# Search over share of K replaced by Rb for a target mean nearest-neighbour distance in KF (rock salt)

For KF (rock salt), we look for the share of K replaced by Rb that gives a mean nearest-neighbour distance of 2.80 Å within 0.01 Å, using PBEsol calculations in Quantum ESPRESSO. The setup permits runs at 0, 25, 50, 75 and 100 %. No intermediate or further settings enter the calculation.

We begin with a run at 75 %. It gives 2.77 Å. The result falls short of the target. We test 100 % to learn which way the value moves and get 2.80 Å. The target is met at 100 %, with 2.80 Å. In total we use two runs.